# The volume per atom of Hf7CN6 (R-3m) as a function of biaxial strain in the (0001) plane

The aim here is to find the biaxial strain in the (0001) plane that gives Hf7CN6 (R-3m) a volume per atom of 11.91 Å³, within 0.03 Å³. I ran the calculations with PET-OMat-S in UPET. Runs can be done at -2, -1, 0, +1 and +2 % and at no other setting.

I began with a run at 0 % and got 11.79 Å³.

At this point the result was too low. It is known that stretching a crystal usually gives it more volume, and that told me which side to search on. The next setting was +1 %, with a result of 11.93 Å³.

Since this lies within the tolerance, no further runs were needed. The search took two runs in total.

Interpolating between the runs, I estimate that exactly 11.91 Å³ would be reached at about +0.86 %.